The aim was a mean nearest-neighbour distance of 2.7403 Å for NaCl (rock salt), within 0.0070 Å, by varying the pressure. Calculations used PET-OMAD-S in UPET 0.3.1. Only 0, 2, 4 and 6 GPa are available as settings for the runs.

At 0 GPa, the result is 2.8052 Å.

It is known that pressure usually brings the atoms closer together. The result so far was too high, so the next setting was 4 GPa. This gave 2.6956 Å.

The linear estimate is 2.4 GPa. The nearest setting we can use is 2 GPa. It gives 2.7423 Å.

The result is close enough to 2.7403 Å, so no further runs were needed.